Using SevenNet with SevenNet-l3i5, the estimated Vickers hardness is calculated for one candidate at a time, to find which of 13 crystals that contain aluminium has a value of 2.5 GPa, within 0.1 GPa. Earlier calculations give the formation energy for every candidate, as shown in the following table.

```
candidate	formation energy (eV/atom)
AlGa4AsP4 (R3m)	-0.449
Al4As3P (Amm2)	-0.539
Al3GaSb2P2 (P-4m2)	-0.347
AlInAsP (P3m1)	-0.380
AlIn4P5 (R3m)	-0.288
AlGa2In2As5 (R3m)	-0.311
Al3AsP2 (P3m1)	-0.596
Al2Ga5InP8 (I-4)	-0.452
Al5GaSb3As3 (Pm)	-0.289
Al4As3P (Pmm2)	-0.541
Al3SbAs2 (C222_1)	-0.361
AlSb (zinc blende)	-0.177
Al2InAsP2 (P3m1)	-0.439
```

Among crystals that contain aluminium, the estimated Vickers hardness has mostly been found to decrease as the formation energy becomes higher in earlier results, so this helped decide which candidate to try next.

For the first candidate, Al4As3P (Amm2), the calculated estimated Vickers hardness is 5.0 GPa. The result lies above the target, so AlIn4P5 is tried next, as its formation energy is higher (−0.288 eV/atom). It gives 5.6 GPa. Against the rule of thumb, AlIn4P5 gives a value further from the target. So the formation energy is only a rough guide, and more candidates are tried. Since the result is above the target, a crystal with a higher formation energy is chosen next. This is AlSb, whose formation energy is −0.177 eV/atom, and it gives 2.5 GPa. With this value inside the tolerance, this crystal is the one that was looked for.